To identify which of 9 sheets that contain indium has an energy above the bulk of 0.35 J/m² within 0.01 J/m², we compute the energy above the bulk of individual candidates sequentially with r2SCAN+D4 in the unnamed code. For each candidate, the layer spacing has been determined in earlier calculations. These values are collected below.

```json
[
  {"candidate": "GaInS2", "form": "2 layers", "layer spacing (Å)": 8.0539},
  {"candidate": "In2TeSe", "form": "2 layers", "layer spacing (Å)": 8.7209},
  {"candidate": "GaInSe2", "form": "2 layers", "layer spacing (Å)": 8.3480},
  {"candidate": "InS", "form": "3 layers", "layer spacing (Å)": 4.4024},
  {"candidate": "Ga3InSe4", "form": "3 layers", "layer spacing (Å)": 8.2107},
  {"candidate": "In2SeS", "form": "3 layers", "layer spacing (Å)": 8.3644},
  {"candidate": "In6Te2Se3S", "form": "2 layers", "layer spacing (Å)": 8.7099},
  {"candidate": "InSe", "form": "3 layers", "layer spacing (Å)": 4.7493},
  {"candidate": "AlIn3Se4", "form": "4 layers", "layer spacing (Å)": 4.8858}
]
```

Earlier results for sheets that contain indium show that those with a larger layer spacing mostly have a lower energy above the bulk. This tendency guides the choice of candidates.

For the first candidate, Ga3InSe4, the calculation yields 0.23 J/m². This result is too low, so a crystal with a smaller layer spacing is chosen next: AlIn3Se4, with a layer spacing of 4.8858 Å. It gives 0.31 J/m². With the result too low, InS is selected for its smaller layer spacing (4.4024 Å). Its calculated value is 0.42 J/m². A straight line through the last two results places the target at a layer spacing of about 4.7100 Å. Among the remaining candidates, InSe (4.7493 Å) comes closest and gives 0.35 J/m². This identifies the crystal sought, and no further candidates need to be examined.